### Finding the biaxial strain in the (0001) plane that gives ZrHfNbN3 (P3m1) the wanted mean nearest-neighbour distance

Problem: at which biaxial strain in the (0001) plane does the mean nearest-neighbour distance of ZrHfNbN3 (P3m1) reach 2.2521 Å, to within 0.0006 Å? We answer this with PBE calculations in Quantum ESPRESSO. Keep in mind that calculations are available only at 0, +0.5, +1 and +1.5 %, so the answer has to be one of these settings.

A first run at 0 % gives 2.2407 Å. So far the result is too low. Recall that stretching a crystal usually moves its atoms apart. Following that, we try +1 % next and obtain 2.2485 Å. The linear estimate through the last two runs is about +1.46 %. At +1.5 %, the nearest setting available, the result is 2.2525 Å. That is close enough to the target of 2.2521 Å, and the search ends after three runs.